# Which of the crystals of four elements has the wanted effective electron mass

Among 14 crystals of four elements, we look for an effective electron mass of 0.605 mₑ within 0.020 mₑ. Candidates are run one after another, with PBEsol in VASP. The relaxed structures come from PBE. For each candidate, the band gap is known from earlier calculations:

```
candidate     structure  band gap (eV)
MgZnSn2O6            R3           1.76
MgZnCdTe3          P3m1           0.89
SrCaSn2O6        P4/mmm           1.15
ScAl2InN4            Pm           2.07
Sc3Zn2GaO8           Cm           2.55
Al2GaInN4            Pm           1.54
Mg2SiGeN4            Pc           3.18
Al2AsPO8            I-4           4.39
HfZn2SnN4            Pc           1.15
Cs2Pb2Br3Cl3      P-4m2           1.85
Sr2TiSnO6          I4/m           2.82
MgZrTa2O8            Cm           3.20
Zr2HfGeO8          Imm2           2.03
BaSr2Hf3O9        P-3m1           3.56
```

For crystals of four elements, those with a larger band gap mostly have a larger effective electron mass. We use this to choose the next candidate.

The first candidate is Al2GaInN4. Its effective electron mass comes out as 0.204 mₑ.

Below target. Sr2TiSnO6 has a larger band gap, 2.82 eV, and gives 0.604 mₑ.

The result meets the target of 0.605 mₑ, so this is our crystal.